Target: a volume per atom of 10.159 Å³, within 0.500 Å³. The candidates are 11 crystals that contain yttrium. We run PBEsol calculations in VASP 6.6.1, one crystal after another. We list the mean atomic mass of each candidate, which is already known.

| candidate | mean atomic mass (u) |
|---|---|
| Y3Ta2Al3O14 (C2) | 42 |
| YAl2N3 (P-3m1) | 31 |
| YAl2In2N5 (I-4m2) | 44 |
| Na3YIn2S6 (C2/m) | 48 |
| Y2AsPSe8 (I-4m2) | 76 |
| YAl2GaO6 (Pm) | 31 |
| Ba3Y2O6 (I4/mmm) | 62 |
| Y2CdPdSn4 (P4/mmm) | 109 |
| La3Lu4YO12 (Pm) | 70 |
| Y2GaN3 (R3) | 48 |
| YBiSbBrO4 (I4/mmm) | 70 |

Among crystals that contain yttrium, a higher mean atomic mass mostly goes with a larger volume per atom. This comes from earlier results. It helps us pick the next candidate.

1. The first candidate is Na3YIn2S6. Its volume per atom comes out as 21.242 Å³.
2. Since the value is too high, we look for a lower mean atomic mass. YAl2N3 has 31 u. It gives 10.274 Å³.

This is the crystal the search was after. It took two runs to find it.